For ZrWMo2Te6Se2 (Pm), the pressure is sought that gives a lattice parameter a of 6.13 Å to within 0.01 Å. Each setting is evaluated with rev-vdW-DF2 in VASP. Runs can be carried out at 0, 2, 4 and 8 GPa, and at no other settings.

At 0 GPa, the initial calculation yields 6.16 Å.

It is known that pressure usually shortens the lattice parameters. With the current value too high, the search therefore continues at 4 GPa, where the result is 6.08 Å.

Drawing a straight line through the two most recent results puts the target near 1.5 GPa. The closest setting that can be used, 2 GPa, yields 6.11 Å.

The target 6.13 Å falls between the results for 0 GPa and 2 GPa, which are adjacent settings. Both miss the tolerance. Closest: 2 GPa, at 6.11 Å. A straight line between the two results crosses the target near 1.2 GPa.